Target for CdS (zinc blende): a band gap of 1.112 eV, within 0.020 eV. I vary the pressure and calculate each setting with PBEsol in CP2K. My calculations are restricted to 0, 2, 4 and 8 GPa, so the answer has to come from those runs.

Starting point: 0 GPa, giving 0.962 eV.

The first run already sat at an end of the available settings and gave a value that is too low. Only one direction is left to try. I took 4 GPa, which gives 1.076 eV.

That moved the right way but not far enough, so I go further, to 8 GPa. It gives 1.163 eV.

No setting reaches 1.112 eV within the tolerance. The neighbouring settings 4 GPa and 8 GPa give results on either side of it, but neither is close enough. The closest is 4 GPa, at 1.076 eV. A straight line between the two results reaches 1.112 eV at about 5.7 GPa.